Among 11 crystals of space group Pm-3m, we look for a mean nearest-neighbour distance of 2.2817 Å, with a tolerance of 0.0300 Å. The mean nearest-neighbour distance is calculated with PET-OMat-S in UPET, one crystal after another.

Below, each candidate is shown with its mean atomic mass, which is known beforehand.

| candidate | mean atomic mass (u) |
|---|---|
| CoW15 | 176.0 |
| ZnNi3N | 51.1 |
| SrCd3F8 | 48.1 |
| CdPb3Se4 | 131.2 |
| ScSi4Sn3 | 64.2 |
| ZnRu3N | 76.5 |
| Al4Te3S | 65.3 |
| Ga3AlN4 | 36.5 |
| YAg3B | 84.7 |
| MgCd3O4 | 53.2 |
| Co3NiSi8 | 38.3 |

For crystals of space group Pm-3m, earlier results suggest that the mean atomic mass and the mean nearest-neighbour distance tend to rise together. That helps in choosing which candidate to try.

The search begins with SrCd3F8. Its calculated mean nearest-neighbour distance is 2.4050 Å. This is too high, so we go to a crystal with a lower mean atomic mass: Ga3AlN4, whose mean atomic mass is 36.5 u. It gives 2.1136 Å. From the last two results, a linear estimate suggests a mean atomic mass of about 43.2 u. We take Co3NiSi8, the nearest remaining crystal at 38.3 u, and get 2.3170 Å. We did not find the crystal we were looking for. The results and the guiding rule narrow the mean atomic mass down to the range from 36.5 u to 38.3 u, yet no untried candidate on our list sits inside it. Of everything computed, Co3NiSi8's value of 2.3170 Å came closest.